### Which of the crystals that contain tin has the wanted density

Here is how I searched 8 crystals that contain tin for a density of 5.579 g/cm³, within 0.100 g/cm³. The runs used PBEsol in VASP, one candidate at a time.

For guidance I used the mean atomic mass, which is known for all of them:

\begin{tabular}{lrr}
\hline
candidate & structure & mean atomic mass (u) \\
\hline
Si2Ge2SnPb & Cm & 88 \\
Cd4SnSe5 & I4/mmm & 96 \\
Si2Sn & I4/mmm & 58 \\
Sc2GeSnSb2S8 & C222 & 56 \\
CuAuPdSn & Pmm2 & 121 \\
Si5Sn & Imm2 & 43 \\
NiSnTe2 & R-3m & 108 \\
SnPbTe2 & R3m & 145 \\
\hline
\end{tabular}

For crystals that contain tin, earlier results show a clear trend. A higher mean atomic mass usually means a higher density. So I picked candidates with that in mind.

1. First up was NiSnTe2. The result was 7.740 g/cm³.
2. Too high. Next was Si2Ge2SnPb, with a lower mean atomic mass of 88 u. The result was 5.638 g/cm³.

This one fits, so I stopped here.